At which thickness of a film with (110) faces does the work function of ZrRu (CsCl type) reach 3.811 eV, within 0.009 eV? I answer this question with PBE calculations in SIESTA. All structures come from an earlier relaxation with PBEsol. I can only run the calculation at the following settings: 6.9, 9.1, 11.4 and 13.7 Å.

My first run is at 6.9 Å. The result is 3.917 eV.

At the extreme setting I started from, the result was too high. With just one direction left open, 9.1 Å is next, and it gives 3.816 eV.

The run at 9.1 Å gives 3.816 eV and so meets the target. I stop here.